At which pressure does the density of CsBr (rock salt) come to 4.40 g/cm³, within 0.03 g/cm³? This is answered by LDA calculations carried out in CP2K. Runs are restricted to 0, 1, 2 and 3 GPa, and no other settings can be used.

At 3 GPa, a value of 4.55 g/cm³ is obtained. It is known that pressure raises the density. With the current value too high, 1 GPa was therefore chosen next, and 4.22 g/cm³ was obtained. A straight line through the last two runs reaches the target at about 2.1 GPa. The nearest available setting is 2 GPa, which gives 4.40 g/cm³. With this, 4.40 g/cm³ is matched within the tolerance after three runs, and the search is closed.